Among 12 films with (100) faces that contain germanium, I searched for the one whose work function is 4.88 eV, with a tolerance of 0.05 eV. I calculated the work function for each candidate in turn using r2SCAN in the unnamed code.

From earlier calculations, I already knew the mean nearest-neighbour distance of each candidate. These values are listed here:

| candidate | crystal structure | film | mean nearest-neighbour distance (Å) |
|---|---|---|---|
| ZrPtGe2(100) | Pmn2_1 | 6.1 Å | 2.635 |
| NiPtSiGe(100) | Pmn2_1 | 10.7 Å | 2.338 |
| ZrTiSi3Ge(100) | C2 | 10.9 Å | 2.534 |
| W2MoSi4Ge2(100) | Fmm2 | 6.9 Å | 2.541 |
| PdPtGe2(100) | Pmn2_1 | 5.5 Å | 2.463 |
| Si2GeSnC2(100) | I-4m2 | 5.2 Å | 2.014 |
| CaNiGe(100) | P4/nmm | 10.3 Å | 2.518 |
| Ti2NiIrGe2(100) | Pmn2_1 | 7.7 Å | 2.425 |
| Mo2SiGe(100) | P2_1 | 14.8 Å | 2.488 |
| NiPtGe(100) | Pmmn | 4.2 Å | 2.357 |
| GeSn(100) | – | 11 Å, Sn at the surface | 2.695 |
| BaAgAuGe2(100) | – | 9 Å, Au at the surface | 2.735 |

Among films with (100) faces that contain germanium, a larger mean nearest-neighbour distance mostly goes with a smaller work function, according to earlier results. This helped me decide which candidate to try.

1. For CaNiGe(100), the first candidate, I got a work function of 3.26 eV.
2. The value was too low. I therefore picked Si2GeSnC2(100), with a smaller mean nearest-neighbour distance of 2.014 Å, and got 5.07 eV.
3. Since the result was above the target, I moved to a larger mean nearest-neighbour distance and tried NiPtSiGe(100) (2.338 Å), which gave 4.84 eV.

This crystal is the one I was looking for, so the search ended there.